Finding the pressure at which H3C4S3N (P2_1/c) reaches a target effective electron mass

Target: an effective electron mass of 0.660 mₑ for H3C4S3N (P2_1/c), within 0.020 mₑ. Setting to vary: pressure. Each value is calculated with r2SCAN+D3(BJ) in the unnamed code. Runs are possible only at 0, 0.5, 1 and 2 GPa.

The first run is at 0 GPa. It gives 0.793 mₑ. The first run used the setting at one end of the range, and its value came out too high. Only settings on one side remain, so 0.5 GPa is next. It gives 0.668 mₑ. The tolerance is met, and no further run is needed.